The question for GaInAs2 (P-4m2) is this: at which biaxial strain in the (001) plane does its in-plane stress come to 0.80 GPa, within 0.10 GPa? Calculations with r2SCAN in VASP 6.6.1 will tell us. The calculations, however, can be carried out only at -1, -0.5, +0.5 and +1 %, so any answer has to come from among these settings.

The search opens with a run at −1 %, which gives −0.99 GPa. To correct a value that is too low, we use the fact that more stretching needs more tensile stress. It points to −0.5 % as the next setting, for which we find −0.49 GPa. A linear estimate from the last two runs places the target near +0.79 %. The nearest setting we can use is +1 %, and there the calculation gives 0.98 GPa. The target now lies between the results at −0.5 % and +1 %, so we try +0.5 %, which lies between them. It gives 0.49 GPa. The search ends without a setting that hits the target. The results for the neighbouring settings +0.5 % and +1 % bracket 0.80 GPa, but neither lies within the tolerance. Interpolating linearly between them, the target would be reached at about +0.82 %, while the closest actual result is that of +1 %, 0.98 GPa.

To summarise the procedure, the table lists every run described so far, in the sequence in which it was performed.

| strain (%) | in-plane stress (GPa) |
|---|---|
| −1 | −0.99 |
| −0.5 | −0.49 |
| 1 | 0.98 |
| 0.5 | 0.49 |